The target is a Fermi velocity of 3.830 ×10⁵ m/s for Al2CoIr (P4/mmm), with a tolerance of 0.020 ×10⁵ m/s. The strain along [110] under uniaxial stress is varied between runs, each calculated with PBEsol in VASP. At settings other than -2, -1, 0, +1 and +2 %, no runs could be done.

The first run, at 0 %, gives 3.927 ×10⁵ m/s. The result exceeds the target, and one run alone does not show which way the setting should change. A second run at +2 % gives 4.073 ×10⁵ m/s.

A straight line through the last two runs reaches the target at about -1.3 %. The nearest available setting is -1 %, which gives 3.818 ×10⁵ m/s. This lies within the tolerance, and the search ends after three runs.